## Crystals of space group P-43m selected by density

Calculations with PBE+D3(BJ) in CP2K 2026.2, carried out for one candidate at a time, are used to find which of 8 crystals of space group P-43m has a density of 6.3 g/cm³ within 0.1 g/cm³.

The following table gives the known mean atomic mass of every candidate.

| candidate | mean atomic mass (u) |
|---|---|
| Zn4Te3S | 84.55 |
| GeSn4C3 | 72.94 |
| GaIn3P4 | 67.26 |
| Sr4H7F | 31.38 |
| Ca4GeBr4 | 61.40 |
| Al4Sb3As | 68.52 |
| Al4AsP3 | 34.47 |
| Mg4GeBr4 | 54.39 |

The choice of candidates rests on a trend seen in earlier results for crystals of space group P-43m, where a higher mean atomic mass mostly comes with a higher density. The search begins with Al4AsP3, whose density comes out as 2.7 g/cm³. The value lies below the target. The search therefore moves to GeSn4C3, with a higher mean atomic mass of 72.94 u, and obtains 6.3 g/cm³. With its result inside the tolerance, this crystal is the one sought, and no further candidates are examined.